## Searching over the share of Ca replaced by Cd for a wanted Debye temperature in CaF2 (fluorite)

The target for CaF2 (fluorite) is a Debye temperature of 481.06 K, within 20.00 K. The setting to find is the share of Ca replaced by Cd, and PET-OMAD-S calculations in UPET are used for it. The choice is limited to 0, 25, 50, 75 and 100 %. Settings in between can't be run.

The search begins at 50 %, with a result of 376.90 K. That falls short of the target. A second run at 0 % should show the direction, and it gives 511.40 K. The target lies between the results at 0 % and 50 %, so the next run is at 25 %. It gives 432.78 K. No setting meets the target. 0 % and 25 % are neighbours, and 481.06 K lies between their results, but neither is within the tolerance. The closest is 0 %, at 511.40 K. A straight line between the two reaches 481.06 K at about 10 %.

Every calculation mentioned above appears below, in running order.

```
share replaced (%)  elastic Debye temperature (K)
50                                         376.90
0                                          511.40
25                                         432.78
```